This search looks for the biaxial strain in its plane at which the film height of WMoTe4 (single layer) equals 3.611 Å within 0.005 Å. Each run is a PBEsol calculation in GPAW 26.7.0. In this workflow I am limited to the settings -1.2, 0, +1.2 and +2.4 %.

The first run, at +1.2 %, gives 3.579 Å. This is too low. To learn which way to move, I run a second point at +2.4 %, which gives 3.547 Å. A straight line through the last two runs reaches the target at about 0.0 %. The nearest available setting is 0 %, which gives 3.612 Å. This result is close enough to the target of 3.611 Å, and I end the search after three runs.